The strain along [001] under uniaxial stress is adjusted until the uniaxial stress of Si3Ge3C (Cm) lies within 0.30 GPa of 3.15 GPa. Each run uses PET-MAD-S 1.6 as implemented in UPET 0.3.1. Each calculation must use one of the settings -2, -1, +1 and +2 %. Settings outside this list are not available.

The search begins at +1 %, which gives 1.55 GPa.
It is known that more stretching needs more tensile stress. With the current value too low, this fixes the side on which the next setting lies. The run at +2 % gave 2.98 GPa.
The target was 3.15 GPa, and this result lies within the tolerance. The search therefore ends.